The question is which of 13 sheets that contain sulfur has a minimum direct gap within 0.05 eV of 1.73 eV. Calculations with rev-vdW-DF2 in VASP 6.6.1 are made for one candidate after another.

Earlier calculations give the mean nearest-neighbour distance of every candidate. These values are collected in the table below.

```
candidate          form  mean nearest-neighbour distance (Å)
Mo2SeS3    single layer                                 2.43
CoSbS3     single layer                                 2.32
Pb3SO6     single layer                                 1.90
Mo2Te3S    single layer                                 2.57
WSeS       single layer                                 2.45
W2TeSe2S   single layer                                 2.51
W2MoS6     single layer                                 2.41
WTeS           2 layers                                 2.53
ZrSeS          4 layers                                 2.61
BiSbTe2S       2 layers                                 2.90
Ge2BiSbS5      2 layers                                 2.71
Sb2S2O     single layer                                 2.30
Sn3Se5S    single layer                                 2.68
```

Earlier results for sheets that contain sulfur show that those with a larger mean nearest-neighbour distance mostly have a smaller minimum direct gap. This guides the choice of candidates. Beginning with ZrSeS, the calculated minimum direct gap is 1.16 eV. Since the result is too low, Mo2SeS3 is chosen next for its smaller mean nearest-neighbour distance of 2.43 Å. It yields 1.67 eV. A straight line through the last two points indicates a mean nearest-neighbour distance of about 2.41 Å, and W2MoS6, whose mean nearest-neighbour distance of 2.41 Å is the nearest among the rest, returns 1.75 eV. This crystal is therefore the one that was sought.